### Dependence of the band gap of NaF (rock salt) on the pressure

The aim is to find the pressure at which the band gap of NaF (rock salt) reaches 6.24 eV, within 0.03 eV. Calculations with PBE in the unnamed code are used to answer this. Calculations are available only at the settings -2, -1, 0, 0.3, 0.7, 1.5, 3, 5, 7.5 and 10 GPa.

At 0 GPa, the first calculation yields 6.09 eV.

The first result falls short of the target. To learn which way the value changes, a second run is made at 0.7 GPa, and it yields 6.17 eV.

From the last two runs, a linear estimate puts the target at roughly 1.31 GPa. At 1.5 GPa, the nearest setting available, the result is 6.25 eV.

That result is within the tolerance, and the search is complete after three runs.